We sought, among 10 crystals of space group I-42m, a crystal with a volume per atom of 12.5 Å³, within 0.7 Å³. The volume per atom was calculated for one candidate at a time with MACE-MPA-0 in MACE.

The candidates and their known mean atomic mass are as follows.

| candidate | mean atomic mass (u) |
|---|---|
| Zr2HfGeO8 | 47 |
| KLaRu2O6 | 48 |
| ZnCu2PbSe4 | 89 |
| Zr2GeSnO8 | 42 |
| KNb2BiO6 | 53 |
| Na3BiO4 | 43 |
| ScAl2BiO6 | 40 |
| SrCaPb2S6 | 73 |
| Zn2AgBO4 | 39 |
| Mn2InAgTe4 | 105 |

Earlier results for crystals of space group I-42m show that those with a higher mean atomic mass mostly have a larger volume per atom, and this trend was used to guide the choice of candidates. The first calculation, for KNb2BiO6, yields a volume per atom of 13.5 Å³. The value lies above the target. The next candidate, KLaRu2O6, has a lower mean atomic mass of 48 u and yields 12.5 Å³. The search thus ends with this crystal, whose value agrees with the target of 12.5 Å³ within the tolerance.